# Selecting one of the crystals that contain strontium by its effective hole mass

The question here is which of 10 crystals that contain strontium has an effective hole mass of 1.222 mₑ, to within 0.030 mₑ. I calculated the effective hole mass of the candidates one after another with PBE, using GPAW. From earlier calculations, I compiled the band gap of all candidates, as listed below.

```json
[
  {"candidate": "KSrVO4", "structure": "Pnma", "band gap (eV)": 3.74},
  {"candidate": "Ba2Sr2TeSe3", "structure": "P4mm", "band gap (eV)": 1.87},
  {"candidate": "Ba3SrO4", "structure": "Pm-3m", "band gap (eV)": 2.20},
  {"candidate": "SrLi4Se2Br2", "structure": "P4/mmm", "band gap (eV)": 2.73},
  {"candidate": "BaSrO2", "structure": "P4/mmm", "band gap (eV)": 2.30},
  {"candidate": "BaSr3S4", "structure": "Pm-3m", "band gap (eV)": 2.36},
  {"candidate": "SrTiCu2Se4", "structure": "Ama2", "band gap (eV)": 0.76},
  {"candidate": "Sr3Ti2SnO9", "structure": "P-3m1", "band gap (eV)": 2.52},
  {"candidate": "SrMgS2", "structure": "R-3m", "band gap (eV)": 2.68},
  {"candidate": "Sr2HgP2", "structure": "Ibam", "band gap (eV)": 0.52}
]
```

Earlier results for crystals that contain strontium show that those with a larger band gap mostly have a larger effective hole mass. I used this trend to guide the choice of candidates.

1. I started the search with BaSr3S4, whose effective hole mass came out as 0.554 mₑ.
2. The value falls short of the target. I therefore chose a candidate with a larger band gap, namely KSrVO4 (3.74 eV), and obtained 2.287 mₑ.
3. A linear estimate from the last two results places the target near a band gap of 2.89 eV. The nearest remaining candidate is SrLi4Se2Br2, with 2.73 eV, which gave 0.866 mₑ.

The search did not yield a crystal with the target value of 1.222 mₑ. From the trend in my results and the rule I followed, the band gap of such a crystal should lie between 2.73 eV and 3.74 eV, but no candidate that I have not yet computed falls there. The closest was SrLi4Se2Br2, with 0.866 mₑ.